# Worked example: the share of S replaced by Se at which VReS4 (single layer) reaches a given mean nearest-neighbour distance

Worked exercise: using PBE in GPAW 26.7.0, determine the share of S replaced by Se for which the mean nearest-neighbour distance of VReS4 (single layer) equals 2.3793 Å to within 0.0070 Å. The settings at which a run can be made are 0, 25, 50, 75 and 100 %, and none besides.

The opening run is made at 100 %, and it returns 2.4911 Å. The opening run, at an extreme setting, gave too high a value. That leaves settings on a single side. Next is 75 %, with a result of 2.4290 Å. The straight line through the last pair of points crosses the target at about 55 %, so the next run is at 50 %, the nearest setting. It yields 2.4011 Å. Drawing a straight line through the two most recent results, we expect the target near 30 %. We therefore run at 25 %, the closest setting to hand, and obtain 2.3823 Å. This meets the target of 2.3793 Å within the tolerance, and the search ends after four runs.